This section identifies which of 12 crystals of three elements has an effective hole mass of 0.267 mₑ, within 0.050 mₑ. The effective hole mass is calculated for one candidate at a time with r2SCAN in VASP 6.6.1.

Values of minimum direct gap for the candidates, obtained in earlier calculations, are collected in the table below.

| candidate | minimum direct gap (eV) |
|---|---|
| ZnSiO3 (Imm2) | 3.253 |
| Ag3BiS3 (R3c) | 1.635 |
| LaLuO3 (Pnma) | 4.728 |
| K3SbCl6 (Fm-3m) | 3.683 |
| LiGaC (P6_3/mmc) | 1.872 |
| Cu3AgCl4 (P-43m) | 0.786 |
| Ga5AsP4 (Cm) | 2.009 |
| AlGa2Sb3 (Cm) | 0.584 |
| Cd3Te2Se (Imm2) | 0.982 |
| AlB3P4 (Cm) | 1.054 |
| GaAlAs2 (Pmc2_1) | 1.476 |
| ZrGe3O8 (Immm) | 2.303 |

For crystals of three elements, previous results show a larger effective hole mass in most cases where the minimum direct gap is larger. This relation directs the search. For the first candidate, ZnSiO3, the calculation gives 1.054 mₑ. Since the result is too high, GaAlAs2 is chosen next for its smaller minimum direct gap (1.476 eV). Its calculation yields 0.236 mₑ. The result matches the target of 0.267 mₑ within the tolerance, so this is the crystal that was looked for.